**Adjusting share of Sb replaced by As to reach a chosen lattice parameter a in Li3Sb (I4/mmm)**

Question: at which share of Sb replaced by As does the lattice parameter a of Li3Sb (I4/mmm) reach 4.518 Å, within 0.010 Å? Calculations with PBEsol in VASP are used to find out. Runs can be done only at 0, 33.3, 66.7 and 100 %.

Beginning with 66.7 %, the value comes out at 4.406 Å. With the value below target, the next run goes to 0 % to see the trend. It gives 4.594 Å. A straight line through the last two runs reaches the target at about 27 %. The nearest available setting is 33.3 %, which gives 4.511 Å. That is within the tolerance of the target, so the search stops here.